Aim: find among 13 crystals of three elements one whose mean nearest-neighbour distance is 2.6732 Å, within 0.0300 Å. Candidates are run one by one with PBE in CP2K.

The mean atomic mass of every candidate is already known and is listed below.

<table>
<tr><th>candidate</th><th>structure</th><th>mean atomic mass (u)</th></tr>
<tr><td>Ge2SnSe3</td><td>C2/m</td><td>83</td></tr>
<tr><td>HfSnSe4</td><td>P4/mmm</td><td>102</td></tr>
<tr><td>Mg4ZrN4</td><td>P-43m</td><td>27</td></tr>
<tr><td>Tl6SeO6</td><td>R-3</td><td>108</td></tr>
<tr><td>ScAlO3</td><td>C2/m</td><td>24</td></tr>
<tr><td>Zr5C2N3</td><td>R-3m</td><td>52</td></tr>
<tr><td>CdSnP2</td><td>I-42d</td><td>73</td></tr>
<tr><td>TiCuSn</td><td>P6_3mc</td><td>77</td></tr>
<tr><td>Y3C2I</td><td>P-3m1</td><td>70</td></tr>
<tr><td>ZrSnSe4</td><td>P-4m2</td><td>88</td></tr>
<tr><td>CsScCl3</td><td>P6_3/mmc</td><td>57</td></tr>
<tr><td>Zr4CN3</td><td>Cmmm</td><td>52</td></tr>
<tr><td>RbLuS2</td><td>R-3m</td><td>81</td></tr>
</table>

As a guide: in earlier results for crystals of three elements, a higher mean atomic mass usually came with a larger mean nearest-neighbour distance.

The first candidate is Ge2SnSe3, and its mean nearest-neighbour distance comes out as 2.8478 Å.

Above target, hence a candidate with a lower mean atomic mass: Y3C2I, with 70 u, giving 2.6121 Å.

A straight line through the last two results puts the target at a mean atomic mass of about 73 u. Of those left, CdSnP2 (73 u) is nearest, and it gives 2.5739 Å.

Against expectation, CdSnP2 lands further from the target. Mean atomic mass is evidently not the only factor, and the search continues. Since that is too low, RbLuS2 is run next for its higher mean atomic mass (81 u). It gives 2.8727 Å.

On a straight line through the last two results, the target would lie at a mean atomic mass of roughly 76 u. Among the remaining candidates TiCuSn comes closest, with 77 u. It gives 2.6941 Å.

That matches the target of 2.6732 Å. Search closed after five runs.